Finding the biaxial strain in the plane normal to [001] at which SiO2 (P3_221) reaches a given band gap

We wish to determine the biaxial strain in the plane normal to [001] for which SiO2 (P3_221) has a band gap of 5.83 eV, allowing a tolerance of 0.01 eV. Each trial is a calculation with LDA, carried out in the unnamed plane-wave code. The search is restricted to the settings at which runs can be performed, namely 0, +0.75, +1.5, +2.25 and +3 %.

At +2.25 %, the initial run gives 5.68 eV.

The result lies below the target. To learn in which direction to move, we make a second run at +1.5 % and obtain 5.73 eV.

A straight line through the last two runs reaches the target at about 0.00 %. The nearest available setting is 0 %, which gives 5.83 eV.

This lies within the tolerance of the target, and the search ends here after three runs.